For Si (diamond), the thickness of a hydrogen-capped film with (110) faces is varied until the electron affinity comes to 3.5 eV, within 0.1 eV. The calculations use rev-vdW-DF2 in VASP. Structure relaxation was done separately, with PBEsol, before these calculations. Calculations are limited to 3.8, 5.8, 7.7 and 9.6 Å.

Starting at 7.7 Å gives 3.7 eV. Since one run cannot show the direction, and the value is above the target, the next run is at 5.8 Å. It yields 3.5 eV. At 5.8 Å, the result is 3.5 eV, which meets the target of 3.5 eV. This took two runs.